Our goal was a mean nearest-neighbour distance of 1.9407 Å, within 0.0040 Å, for CdGeN2 (Pna2_1). The question was which thickness of a film with (010) faces gave this, and we found out by calculation with PET-OMat-S in UPET. We restricted ourselves to 3.4, 6.9, 10.3 and 13.7 Å, because no calculations could be carried out at any other setting.

Our first run was at 13.7 Å. It gave 1.9516 Å. We had started at one end of the range, and the result there was already too high. Because no setting lay further out on that side, the search could only continue in the other direction. The next run used 6.9 Å and returned 1.9237 Å.

Since the target fell between the values at 6.9 Å and 13.7 Å, the next run was at 10.3 Å, in between. The result was 1.9427 Å. This was within the tolerance, so the search stopped here.

The runs described so far are gathered in the following table, in the order in which they were done.

| thickness (Å) | mean nearest-neighbour distance (Å) |
|---|---|
| 13.7 | 1.9516 |
| 6.9 | 1.9237 |
| 10.3 | 1.9427 |